Using r2SCAN in the unnamed code, candidates among 13 films that contain tungsten are calculated one by one until one has a surface energy within 0.080 J/m² of 1.091 J/m². The mean nearest-neighbour distance of each candidate is known from earlier calculations:

```
candidate,crystal structure,film,mean nearest-neighbour distance (Å)
W2SiC(11-20),P-6m2,7.4 Å,2.200
RuWN(100),P4/nmm,5.6 Å,2.045
NiW(110),P4/mmm,7.5 Å,2.524
Nb5W2(100),I4/mmm,6.4 Å,2.664
WMoN2(110),Pmm2,5.0 Å,2.065
NbWO4(100),Cmmm,14.0 Å,1.964
ZrWC2(11-20),P-6m2,4.6 Å,2.045
MgWO4(010),P2/c,5.8 Å,1.839
TaNbVWO8(100),Imm2,10.0 Å,1.908
Nb4WMo5(110),P4/mmm,9.0 Å,2.703
TiWO4(100),P-42_1m,9.6 Å,1.885
W2MoSi5Ge(010),Cm,4.6 Å,2.487
HfWN2(11-20),P-6m2,8.7 Å,2.118
```

Since earlier results for films that contain tungsten mostly pair a larger mean nearest-neighbour distance with a higher surface energy, this trend directs the search. Starting with W2SiC(11-20), the result is 2.717 J/m². Above the target: a smaller mean nearest-neighbour distance is needed, and TiWO4(100), at 1.885 Å, gives 1.140 J/m². This is the crystal that was looked for, so the search ends here.